Which pressure brings the volume per atom of CuBiH4 (Cmmm) to 10.2 Å³, within 0.1 Å³, was established by successive rev-vdW-DF2 calculations with Quantum ESPRESSO. Only the settings 0, 2, 4 and 8 GPa can be examined, as the runs are restricted to these values.

The first calculation, at 4 GPa, gives 10.6 Å³.

It is known that pressure lowers the volume per atom. As the result so far was too high, the search continued with 8 GPa, yielding 10.0 Å³.

The search ended without a suitable setting. The target of 10.2 Å³ lies between the results for the neighbouring settings 4 GPa and 8 GPa, but neither comes within the tolerance. The closer of the two is 8 GPa, with 10.0 Å³, and a straight line between the two results reaches the target at about 6.7 GPa.